WC calculations in SIESTA are run on 13 crystals that contain oxygen, one at a time, until one shows a Debye temperature of 662 K within 10 K. The table lists the volume per atom of each candidate, taken from earlier calculations.

```
candidate,volume per atom (Å³)
MgCdO2 (P-4m2),14.14
HfGeO4 (I-4m2),12.51
ZnO (zinc blende),11.82
MgZnO2 (Pmc2_1),11.96
SrSb2O6 (P-31m),14.84
BaSrO2 (P-6m2),18.19
Pb2SO (R-3m),21.32
GeO2 (P3_121),13.32
NbAlO4 (P2/c),10.08
K2TaBiO6 (Fm-3m),13.81
ZnO (P4_2/mnm),12.35
BaAu2O2 (I4_1/amd),18.65
ZnCd3O4 (P-43m),14.99
```

The choice follows a trend from earlier results for crystals that contain oxygen: where the volume per atom is larger, the Debye temperature is mostly lower. The first calculation, for HfGeO4, gives a Debye temperature of 401 K. The last result is below the target, so NbAlO4 follows, whose volume per atom of 10.08 Å³ is smaller. It yields 664 K. With this result, the crystal fits the target of 662 K, and no further candidates are needed. The search took two runs.